**Searching crystals that contain silicon for a target effective hole mass**

We searched 12 crystals that contain silicon for one with an effective hole mass of 1.686 mₑ, within 0.060 mₑ. Each candidate was calculated in turn with r2SCAN in the unnamed code. The table below lists the minimum direct gap of each candidate from earlier calculations.

| candidate | structure | minimum direct gap (eV) |
|---|---|---|
| SiC | zinc blende | 5.048 |
| ZnSi2SnO7 | C2 | 4.094 |
| Si7Sn3 | R3m | 0.366 |
| CdSiAs2 | I-42d | 1.089 |
| In2Si2O7 | Fd-3m | 3.161 |
| In2CdSiO6 | R-3 | 2.033 |
| Si13C | R3 | 1.562 |
| SiGeSn2O8 | Cmm2 | 2.339 |
| CdSi2SnO7 | C2 | 3.822 |
| ZrSi3O8 | P2/m | 1.752 |
| Si3SnO8 | P2/m | 3.948 |
| TiSiC2 | P6_3mc | 1.207 |

The choice of candidates followed a trend from earlier results for crystals that contain silicon. In these, the minimum direct gap and the effective hole mass mostly rise together. The first candidate is CdSi2SnO7. Its effective hole mass is 1.752 mₑ. The value is too high. The next candidate, SiGeSn2O8, has a smaller minimum direct gap of 2.339 eV and gives 1.519 mₑ. A straight line through the last two results points to a minimum direct gap near 3.402 eV. The nearest candidate left is In2Si2O7 (3.161 eV), and it gives 1.631 mₑ. The result lies within the tolerance. This crystal is the one sought for a target of 1.686 mₑ, found after three runs.